This work finds, by PBEsol calculations with Quantum ESPRESSO, the biaxial strain in the (0001) plane for which the elastic constant C12 of ZnGeN2 (R-3m) equals 159.03 GPa to within 3.00 GPa. Within this study, simulations are restricted to -2.4, -1.2, 0, +1.2 and +2.4 %.

Initially, at 0 %, the value is 127.70 GPa. This is too low, and one run does not indicate the direction, so a second run at +2.4 % follows. It gives 104.70 GPa. A straight line through the last two runs reaches the target near -3.3 %. The nearest available setting, -2.4 %, gives 160.27 GPa. The result agrees with the target of 159.03 GPa within the tolerance, and the search is complete.